Selecting from crystals of space group R3m by effective electron mass

The task: find which of 13 crystals of space group R3m reaches an effective electron mass of 0.170 mₑ, within 0.030 mₑ, calculating one candidate at a time with r2SCAN in VASP. Known values of minimum direct gap from earlier calculations:

| candidate | minimum direct gap (eV) |
|---|---|
| AlCdSbS | 0.6 |
| Al5B2P7 | 1.5 |
| ZrHf2Ti2O10 | 2.3 |
| Y2Sc2InN5 | 1.7 |
| Zn3CdHgS5 | 1.2 |
| CsBrO3 | 4.5 |
| Al3Ga2As3P2 | 1.7 |
| ZnInSbTe | 0.6 |
| AlGa3TlP5 | 1.0 |
| LuScO3 | 3.8 |
| Cd3HgTe4 | 0.5 |
| ZnHg2PbTe4 | 0.5 |
| CdPbTe2 | 1.7 |

In earlier results for crystals of space group R3m, minimum direct gap and effective electron mass mostly rise together, a larger minimum direct gap coming with a larger effective electron mass. The next candidate is chosen accordingly.

The first candidate is CsBrO3, with an effective electron mass of 0.910 mₑ. The value is too high, so ZrHf2Ti2O10 is tried next for its smaller minimum direct gap of 2.3 eV. It gives 1.722 mₑ. Moving to ZrHf2Ti2O10 took the result away from the target, so the minimum direct gap is only a rough guide. The search goes on. A smaller minimum direct gap should bring the value down, so Cd3HgTe4 is chosen, with 0.5 eV. Its result is 0.048 mₑ. That is too low, so a crystal with a larger minimum direct gap comes next: AlGa3TlP5, with 1.0 eV. It gives 0.115 mₑ. A linear estimate from the last two results points to a minimum direct gap of about 1.4 eV. The nearest remaining candidate is Al5B2P7, at 1.5 eV, which gives 0.365 mₑ. Through the last two results, a straight line meets the target near a minimum direct gap of 1.1 eV. Zn3CdHgS5, with 1.2 eV, is closest of those left and gives 0.160 mₑ. Being close enough to 0.170 mₑ, this crystal ends the search.